**Progress report: pressure and the change in volume per atom of ScInCdO4 (R3m)**

I am looking for the pressure at which the change in volume per atom of ScInCdO4 (R3m) comes to -1.5 % (within 0.2 %), using PBEsol in SIESTA 5.4.2. My runs are restricted to 2.5, 5, 7.5 and 10 GPa.

At 5 GPa I get -3.1 %. The result lies below the target. To find out which way to go, I added a run at 10 GPa, with a result of -5.7 %. Fitting a line to the last two runs puts the target at about 1.9 GPa, so I went to 2.5 GPa as the nearest setting. It gives -1.6 %. That is close enough to the target of -1.5 %, and the search ends here.